This section searches 12 crystals that contain iodine for a Young's modulus of 37 GPa within 1 GPa, calculating one candidate at a time with PET-OMat-S in UPET. The following table lists the candidates together with their formation energy, taken from earlier calculations.

| candidate | formation energy (eV/atom) |
|---|---|
| CsRbICl (P4mm) | -1.8417 |
| NbAsI (Cm) | -0.2229 |
| AgI (zinc blende) | -0.3786 |
| Li2HgI4 (P-42m) | -0.9490 |
| SrCaAsI (Pmm2) | -1.1721 |
| CsTlICl (P4mm) | -1.4395 |
| Cd2Cu3AgI8 (C2) | -0.4751 |
| NiAgAsI (R3m) | 0.0168 |
| CuAuI2 (P3m1) | -0.1331 |
| Ni8PI (P-4) | 0.0926 |
| InCuPI (I2_12_12_1) | -0.1920 |
| VHI (P6_3/mmc) | 0.0748 |

Among crystals that contain iodine, a higher formation energy has mostly gone with a higher Young's modulus in earlier results, and the choice is made accordingly.

The first candidate is AgI, whose Young's modulus comes out as 15 GPa. Being below the target, the result points to a crystal with a higher formation energy. For Ni8PI, with 0.0926 eV/atom, the calculation gives 59 GPa. By a linear estimate, the target corresponds to a formation energy of about -0.1430 eV/atom. The candidate nearest to this, CuAuI2 at -0.1331 eV/atom, yields 29 GPa. A straight line through the two latest results reaches the target at a formation energy near -0.0729 eV/atom. With 0.0168 eV/atom, NiAgAsI is the nearest remaining candidate and gives 37 GPa. This crystal is therefore the one sought, and the search ends.